Take Mo4Te4Se3S (Cm). We change its pressure until the volume per atom is 21.248 Å³, within 0.100 Å³. The calculations are r2SCAN+rVV10, done in VASP 6.6.1. The catch is that runs exist for 0, 2, 4, 6 and 8 GPa and for nothing in between.

At 0 GPa, the first run gives 22.978 Å³.

Right now we are too high. From physics, pressure lowers the volume per atom. So the next run should use 4 GPa. That run gives 21.266 Å³.

This is close enough to 21.248 Å³. We are done, after two runs.